Using UPET 0.3.1 with PET-OMat-S, runs for Mn2In8CuAu (P422) at different values of strain along [110] under uniaxial stress are made until the transverse strain comes within 0.1 % of 0.3 %. Only -2, -1, +1 and +2 % are available as settings for the runs.

At −2 %, the first calculation returns 0.7 %. Because a crystal that is stretched in one direction usually shrinks across it, a value that is too high means stepping toward +1 %. Result: −0.3 %. Fitting a straight line to the last pair of runs points to about −0.8 %. At −1 %, the nearest setting on offer, the result is 0.3 %. That meets the target: −1 % gives 0.3 %, after three runs in total.